Using PBEsol in VASP, the biaxial strain in the (001) plane is varied until the volume per atom of SiGeO4 (Cmmm) lies within 0.020 Å³ of 8.374 Å³. The available settings were limited to -2, -1, 0, +1 and +2 %.

At 0 %, the first run yields 8.623 Å³. It is known that stretching a crystal usually gives it more volume. With the current value too high, this points to -1 %, and the result there is 8.504 Å³.

From a linear estimate through the last two runs, the target lies near -2.1 %, so the next run is at -2 %, the closest setting available. It gives 8.386 Å³. With this value inside the tolerance, the search stops after three runs.